**Screening of crystals that contain silicon by minimum direct gap**

Which of 13 crystals that contain silicon has a minimum direct gap of 4.486 eV, within 0.200 eV? The minimum direct gap is calculated with PBEsol in VASP, one candidate at a time. The crystal structures were relaxed beforehand with PBE. The following table lists the mean atomic mass of each candidate, which is already available.

```
candidate,structure,mean atomic mass (u)
TiSiC2,P3m1,25
Si2PbC3,P3m1,50
SiC,zinc blende,20
SiGe,R-3m,50
Si2CO6,C222,18
TiSiO4,Pmn2_1,23
Li2SiO3,Cmc2_1,15
SiC,wurtzite,20
SiO2,P3_221,20
SiO2,P3_121,20
SnSiO4,P-42_1m,35
MgZnSi2O6,R3,24
SiPbC2,P3m1,65
```

Earlier results for crystals that contain silicon show that those with a higher mean atomic mass mostly have a smaller minimum direct gap. This trend guides the choice of candidates.

The first candidate is SnSiO4, with a minimum direct gap of 1.705 eV.

This is too low, so a crystal with a lower mean atomic mass is next: Li2SiO3, with a mean atomic mass of 15 u. It gives 5.316 eV.

This is too high, so a crystal with a higher mean atomic mass is next: SiC (zinc blende), with a mean atomic mass of 20 u. It gives 4.423 eV.

This result lies within the tolerance, so this crystal is the one looked for.